A crystal with a formation energy of −2.558 eV/atom, to within 0.100 eV/atom, is to be found among 10 crystals that contain chromium. Each candidate is calculated in turn with PBE in VASP.

Earlier calculations provide the mean nearest-neighbour distance of every candidate. The values are shown below.

```json
[
  {"candidate": "CrNiPdPt", "structure": "Cmmm", "mean nearest-neighbour distance (Å)": 2.60},
  {"candidate": "CrNi3", "structure": "Pmmn", "mean nearest-neighbour distance (Å)": 2.47},
  {"candidate": "TaNb4CrN6", "structure": "P3m1", "mean nearest-neighbour distance (Å)": 2.20},
  {"candidate": "Ti3CrFe4S8", "structure": "P-3m1", "mean nearest-neighbour distance (Å)": 2.42},
  {"candidate": "BaCr2Bi2O", "structure": "P4/mmm", "mean nearest-neighbour distance (Å)": 2.61},
  {"candidate": "NbCr2C3", "structure": "P-3m1", "mean nearest-neighbour distance (Å)": 2.10},
  {"candidate": "CrGaO3", "structure": "R3c", "mean nearest-neighbour distance (Å)": 1.95},
  {"candidate": "Sc2CrFeO6", "structure": "R3", "mean nearest-neighbour distance (Å)": 1.99},
  {"candidate": "Cr2F5", "structure": "C2/c", "mean nearest-neighbour distance (Å)": 1.94},
  {"candidate": "Cr2MoO9", "structure": "P-3m1", "mean nearest-neighbour distance (Å)": 1.82}
]
```

Earlier results for crystals that contain chromium show that those with a larger mean nearest-neighbour distance mostly have a higher formation energy. This was used to guide the choice of candidates.

NbCr2C3 is calculated first. A formation energy of −0.090 eV/atom is obtained.

With the result too high, Cr2F5 is taken next, as its mean nearest-neighbour distance of 1.94 Å is smaller. It gives −2.471 eV/atom.

The target −2.558 eV/atom is thereby met, so this crystal was taken as the one looked for.